Let's find which of 13 films with (0001) faces reaches a work function of 4.907 eV, within 0.060 eV. The work function of each candidate comes from PBEsol in GPAW 26.7.0, one at a time. Earlier calculations give us the mean nearest-neighbour distance for each candidate. They are collected here:

\begin{tabular}{lrrr}
\hline
candidate & crystal structure & film & mean nearest-neighbour distance (Å) \\
\hline
NbGe2(0001) & P6\_222 & 6.8 Å & 2.67 \\
Li3Zn2In4(0001) & – & 9 Å, Zn at the surface & 2.75 \\
Sb(0001) & – & 15 Å, Sb at the surface & 2.91 \\
Ir3W(0001) & P6\_3/mmc & 8.8 Å & 2.63 \\
Ti(0001) & P6/mmm & 6.5 Å & 2.63 \\
TiAg(0001) & – & 9 Å, Ag at the surface & 2.78 \\
GaRu3(0001) & P6\_3/mmc & 6.5 Å & 2.60 \\
Co2Ru(0001) & – & 12 Å, Ru at the surface & 2.44 \\
CuS(0001) & P6\_3/mmc & 5.4 Å & 2.18 \\
Ga(0001) & R-3m & 18.4 Å & 2.60 \\
Te(0001) & P3\_121 & 15.9 Å & 2.84 \\
Ga3In(0001) & – & 12 Å, In at the surface & 2.68 \\
IrRu(0001) & – & 8 Å, Ir at the surface & 2.61 \\
\hline
\end{tabular}

We can lean on what is known for films with (0001) faces. There, those with a larger mean nearest-neighbour distance have mostly shown a smaller work function, and this guides the choice.

The first candidate is Sb(0001), which gives 4.252 eV.

The value is below the target, so we move to Li3Zn2In4(0001), with its smaller mean nearest-neighbour distance of 2.75 Å. It gives 4.361 eV.

Too low. We go to a smaller mean nearest-neighbour distance and take GaRu3(0001), whose mean nearest-neighbour distance is 2.60 Å. That gives 4.893 eV.

So the answer is GaRu3(0001), with 4.893 eV. It took three runs to get there.